# On the share of Ba replaced by Sr at which BaFeO3 (cubic perovskite) attains a set volume per atom

The search concerns BaFeO3 (cubic perovskite): which share of Ba replaced by Sr gives a volume per atom of 10.8 Å³, within 0.1 Å³? It is carried out with PBEsol in the unnamed code. No settings other than 0, 33.3, 66.7 and 100 % are available for runs.

A first run at 0 % gives 11.7 Å³.

An extreme setting was used first and produced a result above the target. Only one side of the range is left to search. 66.7 % gave 11.1 Å³.

The step went the right way and fell short, so 100 % is tried next. It gives 10.8 Å³.

The target of 10.8 Å³ is met within the tolerance. The search is complete after three runs.